Among 12 crystals of space group R3m, one with a maximum zone-centre phonon frequency without LO shift of 236.82 cm⁻¹ (within 10.00 cm⁻¹) is sought. Candidates are calculated one after the other with MACE-MPA-0+D3(BJ) in MACE 0.3.16.

Earlier calculations provide bulk modulus for all candidates, as summarised below.

```
candidate,bulk modulus (GPa)
Mg2Pb3SeS4,61
InCdSbS,48
In5Sb2AsP2,53
Al5SbAs2P2,87
Cd3Hg2SeS4,54
NbAu3Te3Se,32
In5SbAs2P2,58
SbAsTe2Se,25
Ga5SbAs2P2,72
YSc2Al2N5,211
Al2SeS,37
In5Sb2As3,49
```

The choice was guided by a trend seen in earlier results for crystals of space group R3m: a higher bulk modulus mostly comes with a higher maximum zone-centre phonon frequency without LO shift. SbAsTe2Se was calculated first and gives 196.42 cm⁻¹. The value is too low. A candidate with a higher bulk modulus, Al2SeS at 37 GPa, was calculated next and yields 426.07 cm⁻¹. A linear estimate from the last two results places the target near a bulk modulus of 27 GPa. The closest remaining candidate is NbAu3Te3Se, at 32 GPa, which gives 241.69 cm⁻¹. This is therefore the crystal that was being looked for, with the target of 236.82 cm⁻¹ met within tolerance.